At which biaxial strain in the (001) plane does the effective hole mass of ScInSiGeO7 (P1) reach 2.03 mₑ, within 0.01 mₑ? This is answered by calculations with r2SCAN in VASP. Calculations are available only at the following settings: -1, -0.5, 0, +0.5 and +1 %.

The search starts at 0 %. The result there is 2.16 mₑ. The target is lower than this. A second run, at -0.5 %, is needed to see in which direction to proceed, and it gives 2.09 mₑ. The last two results, joined by a straight line, meet the target at about -0.93 %. At -1 %, the available setting closest to this, the result is 2.03 mₑ. This agrees with the target of 2.03 mₑ to within the tolerance, which ends the search after three runs.